At which strain along [1-100] under uniaxial stress does the effective hole mass of AsI3 (R-3) reach 1.866 mₑ, within 0.020 mₑ? This is determined here through LAK calculations in VASP 6.6.1. All calculations start from geometries previously relaxed with r2SCAN+D3(BJ). The runs were restricted to -1, 0, +1 and +2 %, and no other settings can be evaluated.

The run at -1 % returns 1.522 mₑ. An extreme setting was used for the first run, and the resulting value fell short of the target. The remaining settings all lie on one side of it. Of these, 0 % came next and gave 1.635 mₑ. A linear estimate from the last two results places the target near +2.0 %. At +2 %, the closest setting available, the value is 1.870 mₑ. With this result inside the tolerance, the search stops.